Target minimum direct gap for ScNbO4 (Cmmm) through adjustment of the strain along [100] under uniaxial stress

This section describes a search: at which strain along [100] under uniaxial stress does the minimum direct gap of ScNbO4 (Cmmm) come to 3.912 eV, within 0.006 eV? The calculations were done with evGW0@r2SCAN, using VASP. Before these calculations, the structures were relaxed with a different method, PBEsol. For this question the available settings are -1.6, -0.8, 0, +0.8 and +1.6 %. Intermediate values cannot be run.

The first run, at 0 %, gives 3.936 eV. The result lies above the target, but a single run says nothing about the direction. A second run at +0.8 % gives 3.909 eV. With this result inside the tolerance, the search is complete. It took two runs in total.